## Locating the biaxial strain in the (0001) plane at which MoSiC2 (P3m1) attains a target volume per atom

At which biaxial strain in the (0001) plane does MoSiC2 (P3m1) attain a volume per atom of 11.87 Å³ (tolerance 0.02 Å³)? This is addressed with PET-OMat-S calculations performed in UPET. Calculations are available only at the following settings: 0, +0.8, +1.6 and +2.4 %.

The search starts at 0 %, giving 11.62 Å³.

The result so far is too low. Given that stretching a crystal usually gives it more volume, +1.6 % is chosen next and yields 11.87 Å³.

With this result inside the tolerance, the search concludes after two runs.